The share of Bi replaced by Sc is sought at which the effective electron mass of Bi2TeSeS (single layer) reaches 0.09 mₑ, within 0.02 mₑ. This is answered by calculations with LDA in GPAW. Available settings: 0, 25, 50 and 75 %. No other settings can be run.

The starting point is 50 %. There, 0.38 mₑ is found. Too high a value is obtained. One run does not show the direction. A second run is therefore made at 25 %, with 0.16 mₑ. The target is approached but not reached. A run further on, at 0 %, gives 0.10 mₑ. The target of 0.09 mₑ is therefore reached within the tolerance. The search stops here.